### Dependence of the lattice parameter a of Sn2SeS3 (Cm) on pressure

The aim is the pressure giving Sn2SeS3 (Cm) a lattice parameter a of 23.6531 Å, within 0.0900 Å, found by PBE+D3(BJ) calculations in GPAW. The runs are restricted to 0, 1.5, 3 and 6 GPa.

Run one, at 0 GPa, gives 24.3541 Å.

The result is too high, and because pressure usually shortens the lattice parameters, the correction points toward 1.5 GPa. The run there gives 23.6277 Å.

The result matches the target of 23.6531 Å within the tolerance, so the search ends after two runs.

Interpolation between the runs places the exact value of 23.6531 Å at about 1.45 GPa.